## Selecting from crystals of four elements by Young's modulus

Which of 9 crystals of four elements has a Young's modulus of 379.5 GPa, within 7.0 GPa? We calculate the Young's modulus one candidate at a time with SevenNet-l3i5 in SevenNet.

Earlier calculations give the volume per atom of each candidate:

\begin{tabular}{lrr}
\hline
candidate & structure & volume per atom (Å³) \\
\hline
TaNbV2P4 & Cm & 14.94 \\
MgSi2SnO7 & C2 & 11.64 \\
GaIn3As2N2 & Pm & 20.05 \\
Al3Ga2Sb2P3 & R3m & 24.08 \\
Zn5Hg2TeS6 & R3m & 23.40 \\
Ba2SrZr3O9 & P4/mmm & 15.20 \\
Al2Ga5BiO12 & R3 & 10.45 \\
Zr3Al3Ag2Pd & P-62m & 18.59 \\
TiCr4CN4 & P3m1 & 8.60 \\
\hline
\end{tabular}

Guided by earlier results, in which crystals of four elements with a larger volume per atom mostly show a lower Young's modulus, the search proceeds accordingly.

For Zr3Al3Ag2Pd, the first candidate, the Young's modulus is 76.9 GPa. This is too low, so a crystal with a smaller volume per atom follows: TiCr4CN4 (8.60 Å³), giving 378.6 GPa. This crystal is the one sought, and the search ends.